We want to find the pressure at which HfO2 (P4_2/nmc) has a linear thermal expansion coefficient at 300 K of 8.33 ×10⁻⁶/K, within 0.10 ×10⁻⁶/K. The runs are done with PBEsol in VASP 6.6.1. Keep in mind that calculations are available only at 0, 2.5, 5 and 7.5 GPa, so the answer has to be one of these settings.

We start at 5 GPa and obtain 8.58 ×10⁻⁶/K.

Since the result lies above the target and a single run shows no trend, we add a run at 2.5 GPa. It gives 9.32 ×10⁻⁶/K.

Moving away from the target tells us to reverse. A run at 7.5 GPa yields 7.95 ×10⁻⁶/K.

Neither 5 GPa nor 7.5 GPa gives a result within the tolerance, although the target of 8.33 ×10⁻⁶/K lies between them and they are adjacent settings. The closest result is the one for 5 GPa, namely 8.58 ×10⁻⁶/K. A straight-line estimate between the two places the target at about 6.0 GPa.